Our task is to find a crystal. It should have a longitudinal speed of sound of 6.127 km/s, within 0.100 km/s. The candidates are 15 crystals of two elements, and we calculate them one by one with PBEsol in the unnamed plane-wave code.

The next table shows one known value per candidate. It is the mean nearest-neighbour distance, taken from earlier calculations.

| candidate | structure | mean nearest-neighbour distance (Å) |
|---|---|---|
| OsB2 | P6_3/mmc | 1.971 |
| AuPd | P4/mmm | 2.809 |
| NbC | rock salt | 2.225 |
| Nb2Ni | I4/mcm | 2.546 |
| AgRh3 | P4/mmm | 2.653 |
| Co5B2 | C2/c | 1.999 |
| LaH2 | fluorite | 2.423 |
| LuIn3 | Cu3Au type | 3.198 |
| Ni3Pt | Cu3Au type | 2.546 |
| W4Mo3 | I4/mmm | 2.720 |
| PtSe | P4_2/mmc | 2.426 |
| Fe5B2 | C2/c | 2.038 |
| Ta5Mo | Cmmm | 2.785 |
| Pd4W | I4/m | 2.700 |
| LiZn | Fd-3m | 2.624 |

The mean nearest-neighbour distance is a good guide here. For crystals of two elements, earlier results show that a larger mean nearest-neighbour distance mostly means a lower longitudinal speed of sound. We choose candidates with this in mind.

The search starts at AuPd. There the longitudinal speed of sound is 3.989 km/s. The result is below what we want. We turn to NbC, which has a smaller mean nearest-neighbour distance of 2.225 Å. Its calculation gives 8.751 km/s. The result is above what we want. We turn to Ta5Mo, which has a larger mean nearest-neighbour distance of 2.785 Å. Its calculation gives 4.381 km/s. This falls short of the target. Next we look for a smaller mean nearest-neighbour distance. We take LaH2, whose mean nearest-neighbour distance is 2.423 Å. It yields 4.542 km/s. This search ends without finding the wanted crystal. The results so far narrow the mean nearest-neighbour distance down to a range. The search rule narrows it in the same way. That range runs from 2.225 Å to 2.423 Å. No untried candidate has a mean nearest-neighbour distance inside it. The closest we came was LaH2, at 4.542 km/s.